**Finding the biaxial strain in the (001) plane that gives Ba2ZrTiO6 (P4/mmm) a target band gap**

We look for the biaxial strain in the (001) plane at which Ba2ZrTiO6 (P4/mmm) has a band gap of 1.880 eV, within 0.008 eV, and run PBE calculations in CP2K to find it. We take the crystal structures from relaxations carried out with PBEsol. A run is possible at -3, -1.5, 0, +1.5 and +3 %, and at no setting in between or beyond.

We start at 0 % and obtain 1.814 eV.

The value lies below the target. A single run cannot tell the direction, so we try +3 % next and obtain 1.674 eV.

From a linear estimate through the last two points, the target lies near -1.4 %. We take -1.5 %, the nearest setting, and get 1.865 eV.

That step points the right way but falls short, so we go further, to -3 %, which yields 1.885 eV.

This value falls within the tolerance of the target, so the search ends here after four runs.

Interpolating the results, we estimate that exactly 1.880 eV occurs at about -2.62 %.